Matching of a target transverse speed of sound within a set of crystals of three elements

Among 11 crystals of three elements, the one with a transverse speed of sound of 3.26 km/s, within 0.10 km/s, is sought. The transverse speed of sound is calculated for one candidate at a time with PET-MAD-S 1.6 in UPET. The following table lists the mean nearest-neighbour distance of the candidates as determined in earlier calculations.

```
candidate                  mean nearest-neighbour distance (Å)
NaCdP (P6_3mc)                                          2.6524
NaMoS3 (cubic perovskite)                               2.5676
Ba2SbI (P4/mmm)                                         3.4713
TiNbAl6 (Cmmm)                                          2.7046
KMgF3 (cubic perovskite)                                2.1523
Ta3WC4 (C2/c)                                           2.1799
Rb2LiAu3 (P-3m1)                                        3.0493
IrSnSe (P2_1/c)                                         2.5308
Al6PN5 (P3m1)                                           1.9220
BaCd2Sb2 (P-3m1)                                        3.0234
HfRhSi (P-62m)                                          2.5634
```

Candidates were chosen with reference to earlier results for crystals of three elements, which show that a larger mean nearest-neighbour distance mostly goes with a lower transverse speed of sound. For IrSnSe, the first candidate, the transverse speed of sound is calculated to be 2.51 km/s. This result is too low, so a crystal with a smaller mean nearest-neighbour distance is taken next: Ta3WC4, with a mean nearest-neighbour distance of 2.1799 Å. It gives 3.22 km/s. As this value lies within the tolerance of the target, the search among the crystals was concluded with this candidate.